# Finding the strain along [1-100] under uniaxial stress at which La2FeBiO6 (R-3) reaches a target transverse strain

For La2FeBiO6 (R-3), a transverse strain of 0.529 % is wanted, within 0.060 %. The strain along [1-100] under uniaxial stress that gives it is found from MACE-MPA-0 calculations in MACE. No settings other than -1.6, -0.8, +0.8 and +1.6 % can be used for the runs.

A first run at −0.8 % gives 0.277 %.

−1.6 % is chosen next. The reason is that the current value is too low and a crystal that is stretched in one direction usually shrinks across it. The run at −1.6 % gives 0.539 %.

With this, the tolerance is met after two runs. No further runs are made.